**The volume per atom of AlIn3As2N2 (Pm) versus the strain along [100] under uniaxial stress, and where it meets the target**

At what strain along [100] under uniaxial stress does AlIn3As2N2 (Pm) get a volume per atom of 18.85 Å³, within 0.01 Å³? Calculations with PBEsol in VASP answer that. The available runs are at -2.25, -1.5, -0.75 and 0 %, and computing at any other setting was not possible.

A first run at 0 % yields 18.89 Å³. Given that stretching a crystal usually gives it more volume and that the result is too high, -1.5 % is next. That run returned 18.81 Å³. Based on a straight line through the previous two runs, about -0.75 % should do it. Running at -0.75 %, the nearest option, gives 18.85 Å³. That is within tolerance of the target, so the search stops here.